**Screening crystals of space group P-3m1 for a chosen maximum zone-centre phonon frequency without LO shift**

Out of 8 crystals of space group P-3m1, which has a maximum zone-centre phonon frequency without LO shift of 460.3 cm⁻¹, within 10.0 cm⁻¹? I computed candidates one after another with CHGNet 0.3.0+D3(BJ) in the chgnet package. The volume per atom of every candidate is already known from previous calculations:

```
candidate  volume per atom (Å³)
Mg2PbN2                    14.1
WSeS                       18.7
SrMg2N2                    14.1
Sc2AlN3                    10.1
CaMg2N2                    12.9
Ca2NiPtO6                  11.9
Mg2CdN2                    12.5
Sr2NiPtO6                  12.9
```

For crystals of space group P-3m1, previous calculations show volume per atom and maximum zone-centre phonon frequency without LO shift mostly moving in opposite directions: a larger volume per atom, a lower maximum zone-centre phonon frequency without LO shift. The choice follows from that.

First up: Sc2AlN3, giving 671.5 cm⁻¹.

Since the value is too high, the next candidate is Mg2PbN2, whose volume per atom is larger (14.1 Å³). Result: 444.4 cm⁻¹.

Too low. A smaller volume per atom should help, so the next candidate is CaMg2N2, with a volume per atom of 12.9 Å³. It gives 431.6 cm⁻¹.

The result of CaMg2N2 moved away from the target, so the volume per atom is only part of the picture. As the value fell short of the target, Mg2CdN2, whose volume per atom is smaller at 12.5 Å³, was calculated next and gave 450.5 cm⁻¹.

This crystal fits, so the search stops.